The aim was to find the biaxial strain in the (001) plane at which the minimum direct gap of K2WO4 (C2/m) reached 4.92 eV, within 0.01 eV. This was answered with PBE calculations in VASP 6.6.1. Before these calculations, the structures had been relaxed with PBEsol. The set of settings was fixed in advance at -0.8, 0, +0.8 and +1.6 %, so runs could be made at these values only.

A first run at 0 % gave 4.89 eV. The value was too low. With only one run, the direction was unknown, so a second run followed at +0.8 %, giving 4.85 eV.

The last two runs, joined by a straight line, met the target near -0.60 %. The next run used -0.8 %, as near as was available, and gave 4.92 eV. With this the target was reached within the tolerance. The search took three runs in total.